At which thickness of a film with (110) faces does NiPt (P4/mmm) reach a density of states near the Fermi level of 1.61 states/eV per atom, within 0.01 states/eV per atom? I worked this out with PBE calculations in VASP. Keep in mind that the calculations can only be done at 5.8, 7.7, 9.6 and 11.5 Å.

The run at 5.8 Å came first, with 1.79 states/eV per atom. After the first result came back too high at an end of the range, the search could only go one way. 7.7 Å was next in line and returned 1.63 states/eV per atom.

Moving further in the same direction, to 11.5 Å, gave 1.51 states/eV per atom. With the target between the values at 7.7 Å and 11.5 Å, the next setting was 9.6 Å, which gave 1.60 states/eV per atom. With that, the target of 1.61 states/eV per atom is met within the tolerance, and the search is done.

All of the runs above are collected here in the order I ran them.

```
thickness (Å),DOS within 0.2 eV of the Fermi level (states/eV per atom)
5.8,1.79
7.7,1.63
11.5,1.51
9.6,1.60
```